# The ionisation energy of films that contain arsenic: a screening for a specified value

Calculations with HSE06 in VASP are used to find which of 13 films that contain arsenic has an ionisation energy of 5.656 eV to within 0.030 eV, treating one candidate at a time. All calculations used structures that had previously been relaxed with PBE. For each candidate, the band gap has already been calculated. The values are as follows.

```
candidate	crystal structure	film	band gap (eV)
In2SbAs(11-20)	P3m1	9.0 Å	1.4
CaGa2As2(11-20)	R-3m	4.0 Å	1.7
AlIn2As3(11-20)	P3m1	4.3 Å	2.3
In6BiSb3As2(11-20)	–	7 Å, As at the surface	0.8
GaIn2As2P(11-20)	P3m1	6.3 Å	1.2
InAs(110)	zinc blende	6.5 Å	1.1
RuOsAs4(110)	P2/m	5.3 Å	0.6
AlIn2SbAs2(11-20)	P3m1	4.4 Å	2.2
AlB2AsP2(11-20)	P3m1	7.0 Å	1.5
Ga4InAs5(100)	Imm2	8.3 Å	1.7
GaInSbAs(11-20)	R3m	8.8 Å	1.4
AlGaInAs3(11-20)	P3m1	10.4 Å	1.5
Mg2Sn2SbAs3(11-20)	–	9 Å, Sb at the surface	0.9
```

For films that contain arsenic, the ionisation energy is mostly higher where the band gap is larger, according to earlier results. This relation informs the selection. The search starts with CaGa2As2(11-20), for which the calculation gives 4.384 eV. Since the value falls short of the target, the next candidate should have a larger band gap. The calculation for AlIn2As3(11-20), whose band gap is 2.3 eV, gives 5.714 eV. From the last two results, a straight line gives a band gap of about 2.3 eV as the estimate for the target. The candidate closest to it among those remaining is AlIn2SbAs2(11-20) (2.2 eV), for which the calculation gives 5.599 eV. No remaining candidate has a band gap in the range indicated by the search, from 2.2 eV to 2.3 eV, and the search is therefore closed. That range follows from the results so far together with the rule applied throughout. Of the crystals computed, AlIn2SbAs2(11-20) came closest, with 5.599 eV.